Among 12 crystals of 5 elements, one is to be found whose effective hole mass equals 1.363 mₑ within a tolerance of 0.050 mₑ. The candidates are calculated one after another, with PBEsol in the unnamed code. The table below lists the band gap of the candidates, taken from earlier calculations.

| candidate | band gap (eV) |
|---|---|
| ZnAu2SiSe2S2 (C2) | 0.62 |
| KLi3Tl2I3Br3 (Cm) | 2.50 |
| Li2SeC2SN2 (Pm) | 4.02 |
| ZnCuAgGeS4 (I-4) | 0.31 |
| BaCaWPbO6 (I-4) | 2.66 |
| Al6Ag2As3PTe4 (Fmm2) | 0.69 |
| ZnAlGaSiAs4 (I-4) | 1.15 |
| YAlGaInO6 (R3) | 2.80 |
| Al3GaSbAs2P (Cm) | 0.77 |
| AlGaInBP4 (Pm) | 0.54 |
| AlGa3SbAs2P (Cm) | 0.39 |
| Y4Cu4SeS3O4 (I4mm) | 1.50 |

Earlier results for crystals of 5 elements show that those with a larger band gap mostly have a larger effective hole mass. This is used to guide the choice of the next candidate.

1. The first candidate chosen is KLi3Tl2I3Br3. Its effective hole mass is calculated as 0.841 mₑ.
2. The value lies below the target. A candidate with a larger band gap is therefore needed, and YAlGaInO6, with 2.80 eV, is calculated, giving 2.150 mₑ.
3. A straight-line estimate gives a band gap of approximately 2.62 eV for the target. Of the candidates left, BaCaWPbO6 lies nearest, at 2.66 eV, and a value of 1.333 mₑ is found.

The crystal sought has thus been found, after three runs.